Runs with PBEsol in VASP are used to find the biaxial strain in the (100) plane at which Ga2SbAs (P-4m2) has a mean nearest-neighbour distance of 2.513 Å, to within 0.002 Å. Calculations are available only at the following settings: -1.6, -0.8, 0, +0.8 and +1.6 %.

The first setting tried is 0 %, and the value there is 2.523 Å. Because stretching a crystal usually moves its atoms apart, a value that is too high points the search towards -0.8 %, where the result is 2.512 Å. As this falls within the tolerance, the search is complete.